Our aim is to tune the pressure until the density of Ga2O3 (corundum) equals 7.0 g/cm³ within 0.1 g/cm³, with every step computed using PBEsol in the unnamed plane-wave code. Runs can be made at -2, 0, 22.5 and 30 GPa, but not at values in between or beyond these.

We begin at 0 GPa, where the calculation yields 6.4 g/cm³.

The result up to this point is too low. It is known that pressure raises the density, so the setting has to be shifted accordingly, and with 30 GPa the calculation gives 7.2 g/cm³.

If the last two results are joined by a straight line, the target falls at about 22.5 GPa. The closest setting on offer is 22.5 GPa, which gives 7.0 g/cm³.

Since this is within the tolerance, no further runs are needed, and the search ends after three runs.

For reference, every run discussed so far is collected in the following table, in the order in which it was carried out.

```
pressure (GPa)  density (g/cm³)
0                           6.4
30                          7.2
22.5                        7.0
```